We seek, among 9 crystals that contain magnesium, one with a formation energy of -0.80 eV/atom (tolerance 0.10 eV/atom). Candidates are calculated one by one with LDA in VASP. For every candidate the mean atomic mass is known in advance:

| candidate | mean atomic mass (u) |
|---|---|
| MgSn2I3Br3 (P31m) | 98.02 |
| MgHfN2 (P3m1) | 57.70 |
| MgZn3O4 (Pm-3m) | 35.56 |
| MgZnAl4O8 (F-43m) | 23.26 |
| MgZnO2 (Ima2) | 30.42 |
| Mg3As2P4 (P-43m) | 38.52 |
| MgZnCdHgTe4 (I-4) | 114.14 |
| Mg5CdAs4 (P-42m) | 53.36 |
| MgSiO3 (R-3) | 20.08 |

Earlier results for crystals that contain magnesium show that those with a higher mean atomic mass mostly have a higher formation energy. This guides the choice. The calculation for MgZn3O4, taken first, gives -2.00 eV/atom. Below target, so the next candidate has a higher mean atomic mass. This is MgHfN2, at 57.70 u, giving -1.72 eV/atom. The value is too low. Moving to a higher mean atomic mass, MgSn2I3Br3 (98.02 u) gives -1.09 eV/atom. Too low, so MgZnCdHgTe4 is tried next, with its higher mean atomic mass of 114.14 u. Result: -0.42 eV/atom. Conclusion: the search, which took four runs, did not turn up a suitable crystal. By the guiding rule and the values obtained, the mean atomic mass ought to lie between 98.02 u and 114.14 u. No untried candidate is in that range. The result nearest to it came from MgSn2I3Br3, at -1.09 eV/atom.